This section follows a search for the biaxial strain in the (001) plane that gives Nb2SiC (P4/mmm) a volume per atom of 13.9 Å³, within 0.1 Å³, the volume per atom being calculated with PBE in Quantum ESPRESSO 7.5. Runs are possible at no settings other than -2, -1, 0, +1 and +2 %, so the question can be answered only to within the spacing of this set.

The search opens with a run at 0 %, which gives 14.2 Å³. It is known that stretching a crystal usually gives it more volume. With the current value too high, this fixes the side on which the search must continue, and the run with −1 % returned 13.9 Å³. The result falls within the tolerance of the target, and the search is complete after two runs.